Selection among crystals of space group P6/mmm by formation energy

Among 14 crystals of space group P6/mmm, one with a formation energy of −0.72 eV/atom, within 0.04 eV/atom, is sought. Calculations use LDA in Quantum ESPRESSO 7.5, one candidate per run. For each candidate, volume per atom is already available from earlier calculations:

| candidate | volume per atom (Å³) |
|---|---|
| ZrCo6Si6 | 11.43 |
| ZrCo6Ge6 | 12.42 |
| FeGe | 13.35 |
| TaB2 | 8.87 |
| MnFeGe2 | 13.63 |
| TiB2 | 8.19 |
| K2Zn3TeN2 | 23.70 |
| RbC8 | 12.75 |
| YSi2 | 18.15 |
| BaSi2 | 23.66 |
| FeSn | 16.44 |
| ZrB2 | 9.90 |
| FePb | 18.24 |
| FeSi | 12.29 |

Within crystals of space group P6/mmm, earlier results link a larger volume per atom to a higher formation energy in most cases. The selection relies on this.

The first candidate is ZrCo6Ge6, with a formation energy of −0.43 eV/atom.

Since the value exceeds the target, TaB2 is chosen next for its smaller volume per atom of 8.87 Å³. Result: −0.71 eV/atom.

This crystal satisfies the requirement, so no further candidates are checked. Total: two runs.